For BiSe (rock salt), I look for the pressure that brings the volume per atom to 28.49 Å³, with a tolerance of 0.04 Å³. Each run is a PET-OMat-S calculation in UPET 0.3.1. For this question, I am limited to 0, 1, 2 and 3 GPa.

My first run is at 1 GPa. The result is 28.71 Å³.

My result is too high at this point. Since pressure lowers the volume per atom, the next setting should be 2 GPa. It gives 28.48 Å³.

This is within the tolerance, so the search ends here.

Between the runs, an interpolation places exactly 28.49 Å³ at roughly 1.96 GPa.